Matching a required density of states near the Fermi level within crystals that contain tungsten

Candidates are taken from 12 crystals that contain tungsten and calculated one by one with VASP at the r2SCAN level, until one has a density of states near the Fermi level within 0.020 states/eV per atom of 0.595 states/eV per atom.

Mean atomic mass of the candidates, known in advance:

<table>
<tr><th>candidate</th><th>structure</th><th>mean atomic mass (u)</th></tr>
<tr><td>NbWAs2P2</td><td>Cm</td><td>81.42</td></tr>
<tr><td>Hf2WC3</td><td>I4/mmm</td><td>96.14</td></tr>
<tr><td>Ti3Ir2W3</td><td>Pmm2</td><td>134.95</td></tr>
<tr><td>ZrHfW2Mo2</td><td>Imm2</td><td>138.22</td></tr>
<tr><td>TiIrRuW</td><td>P4mm</td><td>131.25</td></tr>
<tr><td>AlW</td><td>Cmme</td><td>105.41</td></tr>
<tr><td>IrW</td><td>Cmmm</td><td>188.03</td></tr>
<tr><td>TaCr2WP4</td><td>Amm2</td><td>74.08</td></tr>
<tr><td>Ti2TaWSi4</td><td>Pmm2</td><td>71.61</td></tr>
<tr><td>Sr2NbWO6</td><td>P4/m</td><td>54.80</td></tr>
<tr><td>CuW</td><td>R-3m</td><td>123.69</td></tr>
<tr><td>TaW</td><td>P3m1</td><td>182.39</td></tr>
</table>

In earlier results for crystals that contain tungsten, mean atomic mass and density of states near the Fermi level mostly rise together: a higher mean atomic mass means a higher density of states near the Fermi level. This informs which candidate is tried.

1. The search starts with Sr2NbWO6, which gives 0.242 states/eV per atom.
2. This is too low, so a crystal with a higher mean atomic mass is next: TiIrRuW, with 131.25 u. It gives 0.880 states/eV per atom.
3. Linear estimate from the last two results: mean atomic mass ≈ 97.10 u. Nearest remaining candidate: Hf2WC3 (96.14 u), result 0.334 states/eV per atom.
4. Fitting a straight line to the last two points gives a mean atomic mass of about 112.92 u. AlW, at 105.41 u, is the nearest match left. It yields 0.556 states/eV per atom.
5. The result falls short of the target. The next choice, CuW, has a higher mean atomic mass of 123.69 u and gives 0.590 states/eV per atom.

This crystal is the one that was looked for.